The task is to find, among 13 crystals that contain lanthanum, a crystal with an elastic constant C11 of 102 GPa within 10 GPa. We use PBE in the unnamed plane-wave code and treat the candidates one by one.

The table below lists the formation energy for every candidate, taken from earlier calculations.

```
candidate           formation energy (eV/atom)
La2SbBrF2 (P4mm)                         -2.60
CaLaTa2O6 (Fm-3m)                        -2.72
LaMgTl (P-62m)                           -0.38
LaLuRh6B4 (P6/mmm)                       -0.68
CaLaAl2O6 (Fm-3m)                        -2.94
La2YAl3O9 (P-3m1)                        -3.23
LaY (P3m1)                                0.01
La2Si2O7 (Fd-3m)                         -2.82
NaLaSO (P4/nmm)                          -2.30
NaLaTi2O6 (P4/mmm)                       -3.03
LaYAl2O6 (P-3m1)                         -3.12
La2Sn (P6_3/mmc)                         -0.60
LaSiGe (I-4m2)                           -0.66
```

The choice of the next candidate follows a trend seen in earlier results for crystals that contain lanthanum: a higher formation energy mostly comes with a lower elastic constant C11.

A first calculation, for CaLaAl2O6, returns 285 GPa.

We are above the target and move to LaLuRh6B4, whose formation energy of -0.68 eV/atom is higher. This gives 374 GPa.

Here LaLuRh6B4 departs from the expected trend and moves away from the target, so more than the formation energy matters. The search continues. We are above the target and move to LaMgTl, whose formation energy of -0.38 eV/atom is higher. This gives 77 GPa.

The last two results, joined by a straight line, point to a formation energy of about -0.41 eV/atom. Of the candidates left, La2Sn (-0.60 eV/atom) comes closest, and its calculation returns 67 GPa.

Contrary to the rule of thumb, La2Sn takes us further from the target. The formation energy alone does not decide the outcome, and the search goes on. We are below the target and move to LaSiGe, whose formation energy of -0.66 eV/atom is lower. This gives 96 GPa.

This is the crystal the search looks for, and the search ends after five runs.